Looking through crystals that contain magnesium for a crystal of the right elastic constant C12

We want to find, among 14 crystals that contain magnesium, one with an elastic constant C12 of 55.5 GPa (within 3.0 GPa). Each candidate is calculated in turn using LDA in VASP. Earlier calculations give the formation energy for every candidate, listed below.

| candidate | structure | formation energy (eV/atom) |
|---|---|---|
| Na2MgZn | P6_3/mmc | 0.095 |
| Mg3ZnSe4 | P3m1 | -1.083 |
| MgHgSe2 | P3m1 | -0.702 |
| Mg2Ge | antifluorite | -0.314 |
| Mg2AsI | P3m1 | -0.710 |
| Mg2ZnCdO4 | P3m1 | -2.199 |
| MgSnO3 | R-3 | -2.488 |
| Mg2SiSnN4 | I-4 | -1.049 |
| Ca2MgO3 | P-3m1 | -3.252 |
| MgZnSe2 | P3m1 | -0.930 |
| MgHgS2 | R3m | -0.875 |
| MgTiB4 | P6/mmm | -0.625 |
| Na2MgHg | P6_3/mmc | -0.160 |
| LiMgN | half-Heusler | -0.918 |

In crystals that contain magnesium, the formation energy and elastic constant C12 have tended to move in opposite directions in earlier results: a higher formation energy mostly means a lower elastic constant C12. That guides the search. Starting with Na2MgHg, the calculated elastic constant C12 is 30.4 GPa. This is too low. Going to a lower formation energy leads to MgHgS2, at -0.875 eV/atom, which gives 54.8 GPa. This crystal matches the target within tolerance, which ends the search.